The task is to find the pressure that brings the lattice parameter c of TaNb2CN2 (C2/m) to 5.383 Å, within 0.004 Å. Each run is a calculation with PBEsol in SIESTA. Runs are possible only at the settings 0, 4, 8 and 12 GPa.

We begin at 0 GPa. The result is 5.392 Å.

We have a value that is too high. It is known that pressure usually shortens the lattice parameters. That points the search toward 8 GPa. With 8 GPa we obtain 5.351 Å.

The target is enclosed by the runs at 0 GPa and 8 GPa. A run at 4 GPa, inside this range, gives 5.371 Å.

We cannot hit 5.383 Å with any available setting. The two neighbours 0 GPa and 4 GPa bracket it, but both fall outside the tolerance. The closer one is 0 GPa, which gives 5.392 Å. By linear interpolation, the target corresponds to about 1.7 GPa.